# LiGaTe2 (I-42d): finding the pressure that gives the wanted minimum direct gap

The task: find the pressure at which LiGaTe2 (I-42d) has a minimum direct gap of 1.772 eV, within 0.009 eV. We use PBEsol in VASP 6.6.1 for each run. The calculations can be done at 0, 0.5, 1 and 2 GPa. No other settings are available.

Our first setting is 0 GPa. It gives 1.729 eV. The first run sat at one end of the settings, and the value was too low. There is nowhere to go but the other way. So the next run uses 0.5 GPa, which gives 1.777 eV. The search ends here, after two runs, since this result meets the target within the tolerance. Between the runs, interpolation gives about 0.448 GPa for exactly 1.772 eV.